The question addressed was at which biaxial strain in the (110) plane the band gap of Rb2SnBr6 (Fm-3m) attains 0.999 eV, within 0.006 eV. It was answered by WC calculations performed with Quantum ESPRESSO. The crystal structures had been relaxed beforehand with PBEsol. No runs can be carried out except at -1.5, 0, +1.5 and +3 %.

Initially, 0 % was used, and 1.080 eV was obtained. With the value above the target and only one run available, a second point was required. At −1.5 %, 1.002 eV was obtained. The target of 0.999 eV is thus met within the tolerance, and the search is ended after two runs.